The task is to find the strain along [100] under uniaxial stress at which Si3Ge2SnN8 (Pm) has a volume per atom of 11.96 Å³, within 0.01 Å³. I use PBEsol calculations in VASP for it. The available runs cover -3, -2, -1 and 0 %, with nothing in between.

I start at 0 % and get 12.01 Å³. At this point the result is too high, and stretching a crystal usually gives it more volume. That points to -1 %, and the run there gives 11.96 Å³. This lies within the tolerance, so I stop the search.